# Target maximum zone-centre phonon frequency without LO shift within crystals of three elements

The search covers 12 crystals of three elements. Its aim is a maximum zone-centre phonon frequency without LO shift of 262 cm⁻¹, within 30 cm⁻¹. Each step is one calculation with PET-OMAD-S+D3(BJ) in UPET. The table below lists one value per candidate. That value is the bulk modulus, taken from earlier calculations.

```
candidate  structure  bulk modulus (GPa)
TiSiC2        P6_3mc               187.2
Zn3TeSe2      P6_3mc                61.4
W4Te3Se5          Cm                69.9
YSc4N5          Immm               201.9
Si4GeC5          R3m               212.7
ZnHg2Te3        Imm2                48.3
MgZnSe2       P6_3mc                56.9
Zn6Se5S           Cm                70.1
AlIn4As5         R3m                61.7
ZrSi7C8           Pm               203.1
SiGe5N8          I-4               204.0
In5BiSb4         R3m                41.8
```

For crystals of three elements, the bulk modulus and the maximum zone-centre phonon frequency without LO shift tend to rise together. A higher bulk modulus usually means a higher maximum zone-centre phonon frequency without LO shift. The search uses this pattern. First, ZrSi7C8 is calculated. It gives 895 cm⁻¹. This is above the target. The next candidate should have a lower bulk modulus. The choice is In5BiSb4 (41.8 GPa), which gives 183 cm⁻¹. If the last two results are joined by a straight line, the target corresponds to a bulk modulus of roughly 59.7 GPa. Among those not yet calculated, Zn3TeSe2 (61.4 GPa) is nearest, and the result is 245 cm⁻¹. With this result the search is complete after three runs. This crystal is the answer.